The aim is to find, among 15 crystals of space group Cc, one with a minimum optical phonon frequency of 49.7 cm⁻¹ ± 4.0 cm⁻¹. Candidates are calculated one by one with PET-OMat-S in UPET. The following table gives the bulk modulus of every candidate. The values come from earlier calculations.

\begin{tabular}{lr}
\hline
candidate & bulk modulus (GPa) \\
\hline
NbGaBi & 87 \\
AlAgTeSe & 46 \\
BeCd2Se3 & 52 \\
NbInBi & 76 \\
Nb3AsP2 & 175 \\
InAuSn3 & 50 \\
MgMnZnN3 & 136 \\
BaPI & 26 \\
NbAlBi & 86 \\
HfAu2S3 & 6 \\
Hf3RuN2 & 189 \\
Ge2SnN4 & 146 \\
CdPbAsP & 45 \\
NbVO5 & 100 \\
InAgSeS & 47 \\
\hline
\end{tabular}

For crystals of space group Cc, a higher bulk modulus mostly goes with a higher minimum optical phonon frequency. The choice of candidate follows this.

The search begins with InAuSn3. The calculated minimum optical phonon frequency is 29.8 cm⁻¹. This is too low. A crystal with a higher bulk modulus is next: NbInBi, with 76 GPa. It gives 44.1 cm⁻¹. A linear estimate from the last two results gives a bulk modulus of about 86 GPa. The closest remaining candidate is NbAlBi (86 GPa), which gives 44.8 cm⁻¹. The value is below the target, so we pick a higher bulk modulus. NbGaBi has 87 GPa and gives 47.3 cm⁻¹. This crystal matches the target. No further candidates are needed.